### Screening films that contain sodium for a target surface energy

This search covers 10 films that contain sodium. The target surface energy is 0.538 J/m², within 0.020 J/m². Candidates are calculated one after the other with PET-MAD-S 1.6+D3(BJ) in UPET.

Earlier calculations give the mean nearest-neighbour distance of each candidate. The table lists them.

| candidate | crystal structure | film | mean nearest-neighbour distance (Å) |
|---|---|---|---|
| Na2PdC2(11-20) | P-3m1 | 8.9 Å | 1.8911 |
| NaLi2Sc3N3Cl3(010) | Cm | 5.0 Å | 2.0870 |
| NaF(001) | rock salt | 11.6 Å | 2.2801 |
| NaBiS2(010) | Fdd2 | 11.6 Å | 2.6575 |
| NaS(11-20) | P6_3/mmc | 4.5 Å | 2.4202 |
| NaSnN(11-20) | P6_3mc | 8.3 Å | 2.1739 |
| Na3Li3I2Cl4(110) | P2/m | 3.5 Å | 2.4300 |
| Na4ZnCdS4(001) | I222 | 5.4 Å | 2.5687 |
| NaBr(110) | rock salt | 12.5 Å | 2.8890 |
| Na6BiSb(11-20) | P-6m2 | 10.7 Å | 3.0615 |

The choice uses a trend seen before in films that contain sodium. Crystals of this kind with a larger mean nearest-neighbour distance mostly have a lower surface energy.

The first candidate, Na3Li3I2Cl4(110), gives 0.429 J/m². The result is too low. Next is a crystal with a smaller mean nearest-neighbour distance: NaF(001), with 2.2801 Å. It gives 0.539 J/m². This is the crystal we were looking for. No further candidate is needed.